Goal: find which of 12 crystals that contain indium has a band gap of 0.826 eV, within 0.070 eV. We calculate the band gap one candidate at a time with AM05 in Quantum ESPRESSO. Structures come from an earlier relaxation with PBEsol. We already have the mean atomic mass for all candidates, listed here:

| candidate | mean atomic mass (u) |
|---|---|
| GaInO3 (R3c) | 46.51 |
| InAgO (Cmme) | 79.56 |
| YInCu2O4 (P-3m1) | 49.35 |
| GaInSbAs (Pmm2) | 95.31 |
| GaInSbP (Pmm2) | 84.32 |
| Al3In2N5 (R3m) | 38.06 |
| Sc5Al2InN8 (Cmm2) | 31.60 |
| InTlS2 (P6_3/mmc) | 95.83 |
| Al4InSb5 (R3m) | 83.15 |
| Al2GaInO6 (R3) | 33.45 |
| In2BiP (P4mm) | 117.40 |
| Ba5In4Te4S7 (Imm2) | 94.04 |

Among crystals that contain indium, a higher mean atomic mass mostly goes with a smaller band gap in earlier results. We use that to guide the choice.

Al2GaInO6 goes first and gives 3.133 eV. Since the value exceeds the target, the next candidate is InTlS2, whose mean atomic mass is higher at 95.83 u. Its result is 0.178 eV. Linear estimate: a mean atomic mass of about 82.15 u. The nearest remaining candidate is Al4InSb5 at 83.15 u, which gives 0.859 eV. This is the crystal we were looking for, found after three runs.